**Searching among crystals of four elements for a chosen transverse speed of sound**

The aim of this search is to find which of 16 crystals of four elements has a transverse speed of sound of 1.961 km/s, within 0.090 km/s. The transverse speed of sound is calculated with PET-OMat-S in UPET 0.3.1 for one candidate at a time. The following table collects the volume per atom of every candidate, taken from earlier calculations.

```
candidate,volume per atom (Å³)
Ti2VSiC4 (P3m1),12.12
In2BSb2As (P3m1),27.81
Sc3Al3Ga2Ni (P-62m),17.29
ScAl2Ga3N6 (P31m),11.78
HfTiCoSi2 (I-4m2),15.09
CdCu2SiS4 (Ama2),20.54
CaPtB2O6 (R-3),10.97
Mg3Cd3Te5Se (Cm),34.04
AlGa2AsP2 (I-4m2),21.79
HfNbAlC (P-3m1),15.75
In2BSb2As (I-4m2),27.60
Ti8Mn4BeOs3 (Pm-3m),13.89
AlInFe4B4 (Cmmm),9.79
La2Ni4Si3Ge (Amm2),16.63
ZrHfV4H8 (I-4),8.29
Pd3Pt2IrGe3 (Pm),15.62
```

For crystals of four elements, it is known from earlier results that the volume per atom and the transverse speed of sound mostly move in opposite directions: those with a larger volume per atom tend to have a lower transverse speed of sound. This served as a guide in choosing. The first candidate is Ti8Mn4BeOs3, and its transverse speed of sound comes out as 2.923 km/s. Since the result lies above the target, the next candidate should have a larger volume per atom. This is CdCu2SiS4, with 20.54 Å³, and its calculation gives 1.908 km/s. This meets the target: CdCu2SiS4 has a value of 1.908 km/s, close enough to 1.961 km/s, found after two runs.